Calculations with r2SCAN+rVV10 in VASP are used to find which of 13 films that contain lead has an electron affinity of 3.664 eV to within 0.030 eV, treating one candidate at a time. Structural relaxation had been performed separately, with PBEsol, before the values reported here were computed. Earlier calculations provide the band gap for every candidate. These values are given in the following table.

| candidate | crystal structure | film | band gap (eV) |
|---|---|---|---|
| Pb5Te4Se(11-20) | R-3m | 4.5 Å | 1.3 |
| BaSn2PbS4(010) | – | 12 Å, Pb at the surface | 2.1 |
| SnPb4Se5(100) | I4/mmm | 8.6 Å | 1.0 |
| Pb4Se3S(110) | P4/mmm | 15.1 Å | 0.9 |
| SnPbTe2(110) | – | 10 Å, Sn at the surface | 0.3 |
| Sn2PbS3(11-20) | P-3m1 | 8.2 Å | 1.1 |
| CdPbTeSe(11-20) | R3m | 6.4 Å | 2.0 |
| PbTe(110) | rock salt | 18.2 Å | 0.9 |
| PbS(001) | rock salt | 17.7 Å | 1.2 |
| PbSe(110) | rock salt | 8.6 Å | 1.3 |
| PbSnS2(100) | C2/m | 20.6 Å | 0.6 |
| BaPbTe2(110) | – | 10 Å, Pb at the surface | 1.0 |
| SnPbTeS(11-20) | R3m | 6.5 Å | 0.4 |

Among films that contain lead, earlier results indicate that a larger band gap mostly goes with a smaller electron affinity. The search uses this as a guide. The first crystal taken up is PbSnS2(100), and its electron affinity is found to be 3.702 eV. Because the result lies above the target, the choice falls on a crystal with a larger band gap, namely Pb4Se3S(110) (0.9 eV). The calculated value is 3.645 eV. This lies within the tolerance, and the crystal is accordingly the one being looked for.